### Selection of crystals that contain hydrogen by minimum direct gap

Among 11 crystals that contain hydrogen, a crystal with a minimum direct gap of 5.1 eV within 0.2 eV is sought. The minimum direct gap is obtained for one candidate after another from PBE calculations in VASP 6.6.1.

The mean atomic masses of the candidates are known beforehand and are tabulated below.

\begin{tabular}{lr}
\hline
candidate & mean atomic mass (u) \\
\hline
LuHO2 (Pmn2\_1) & 51.99 \\
CaMgH4 (P2\_1/m) & 11.40 \\
LaH3O3 (P6\_3/m) & 27.13 \\
LiZnP2HO7 (P-1) & 20.61 \\
CaGaSnH (P3m1) & 57.38 \\
CaBHO3 (P2\_1/c) & 16.65 \\
Co2PbAs2H2O10 (C2/m) & 37.47 \\
BaSrH4 (P4/mmm) & 38.16 \\
RbAlH4 (I-4m2) & 19.41 \\
NaAgH2S2 (Pccm) & 32.83 \\
MgTlH3 (cubic perovskite) & 46.34 \\
\hline
\end{tabular}

Earlier results for crystals that contain hydrogen show that those with a higher mean atomic mass mostly have a smaller minimum direct gap. This guides the choice of the next candidate.

Starting with LuHO2, the calculation yields a minimum direct gap of 4.3 eV. Since the result falls short of the target, the next candidate should have a lower mean atomic mass. This is MgTlH3 (46.34 u), which gives 3.1 eV. The value for MgTlH3 departs from the target in the direction opposite to that expected. Factors other than the mean atomic mass are therefore involved. The search is continued. To raise the result, the next crystal has a lower mean atomic mass: LaH3O3, at 27.13 u. Its calculation gives 3.7 eV. With the result too low, a candidate with a lower mean atomic mass is selected, namely CaBHO3 at 16.65 u. It yields 5.0 eV. The crystal sought has thus been found after four runs.